At what biaxial strain in the (001) plane does the phonon-limited electron mobility at 300 K of Na2Se (antifluorite) reach 97 cm²/(V s), to within 1 cm²/(V s)? We answer this with PBEsol calculations in Quantum ESPRESSO 7.5. For the mobility, the bands were fitted to HSE06 in VASP, and the electron–phonon couplings come from a GGA in Quantum ESPRESSO. Calculations are available only at 0, +1, +2 and +3 %, so the answer has to be one of these settings.

The search opens with a run at 0 %, which gives 104 cm²/(V s). Starting from the end of the range gave a value that was too high. That leaves settings on one side only. With +1 % the result is 97 cm²/(V s). The result is therefore acceptable and no further runs are needed.